The aim here is to find the biaxial strain in the (0001) plane at which the minimum direct gap of Mg2HfGeO6 (R3) comes to 3.37 eV, within 0.02 eV. Each step is a PBE calculation run in VASP. Calculations are available only at 0, +0.75, +1.5 and +2.25 %, so the answer has to be one of these settings.

A first calculation at 0 % yields 3.82 eV. The first run used a setting at the end of the available range, and its result was too high. Only settings on one side therefore remain, and the next to try is +0.75 %, which gives 3.67 eV. A linear estimate based on the last two results gives about +2.25 %. The closest setting available is +2.25 %, and there the result is 3.37 eV. That is close enough to 3.37 eV, and the search stops after three runs.